I wanted to know at which biaxial strain in the (100) plane the volume per atom of Ni3PtSi2Ge2 (Pm) reaches 13.73 Å³, within 0.02 Å³. I answered this with calculations using PBEsol in VASP. My runs can be set up at 0, +1.2, +2.4 and +3.6 % and nowhere else.

I started at 0 %, which gives 13.27 Å³. The current value is too low. From physics, stretching a crystal usually gives it more volume. The next setting is therefore +1.2 %, and there the value is 13.44 Å³.

Drawing a straight line through the last two points puts the target at about +3.2 %. At +3.6 %, the closest available setting, the result is 13.72 Å³. With this result the search is finished, after three runs in total.